At which thickness of a film with (311) faces does Li2O (antifluorite) have a minimum direct gap of 2.40 eV? A deviation of up to 0.03 eV is accepted. The search uses LDA calculations run in GPAW. Before these calculations, all structures were relaxed with HSE06. Only the settings 5.5, 9.7, 13.8 and 18 Å are available for runs.

The first run is made at 9.7 Å. It gives 2.97 eV. The value is too high. A single run cannot show the direction. So a second run is made at 5.5 Å, giving 2.40 eV. The tolerance is met. The search concludes with two runs in total.